This entry searches 13 films with (101) faces for one with a minimum direct gap of 2.035 eV, within 0.200 eV. Candidates are calculated one by one with r2SCAN in VASP 6.6.1.

From earlier calculations, the candidates have the following values of mean nearest-neighbour distance.

\begin{tabular}{lrrr}
\hline
candidate & crystal structure & film & mean nearest-neighbour distance (Å) \\
\hline
GeO2(101) & rutile & 4.8 Å & 1.738 \\
Na4SeS(101) & P4/mmm & 7.7 Å & 2.817 \\
InTlTe2(101) & I4/mcm & 10.9 Å & 2.911 \\
TlS(101) & I4/mcm & 10.2 Å & 2.619 \\
ZnIn2Se4(101) & I-42m & 15.3 Å & 2.488 \\
MgF2(101) & rutile & 5.2 Å & 1.917 \\
ZrGeO4(101) & I4\_1/a & 8.8 Å & 1.819 \\
NaMgSb(101) & P4/nmm & 11.8 Å & 2.937 \\
CaWO4(101) & I4\_1/a & 9.5 Å & 1.885 \\
Bi2SeO2(101) & I4/mmm & 11.1 Å & 2.342 \\
ZnGa2S4(101) & I-42m & 18.6 Å & 2.260 \\
BaRu2As2(101) & I4/mmm & 3.9 Å & 2.589 \\
PtS(101) & P4\_2/mmc & 15.1 Å & 2.290 \\
\hline
\end{tabular}

For films with (101) faces, earlier results indicate that the minimum direct gap is mostly smaller where the mean nearest-neighbour distance is larger. The search uses this to decide which candidate to try.

The search starts with TlS(101). The result is 1.521 eV. Too low. Next is a crystal with a smaller mean nearest-neighbour distance, ZnIn2Se4(101) at 2.488 Å. Result: 1.317 eV. The result for ZnIn2Se4(101) moved away from the target, against the rule of thumb. So the mean nearest-neighbour distance is not all that counts. The search goes on. Since the value is too low, we try Bi2SeO2(101), whose mean nearest-neighbour distance is smaller at 2.342 Å. The result is 1.895 eV. This is the crystal searched for. The search ends.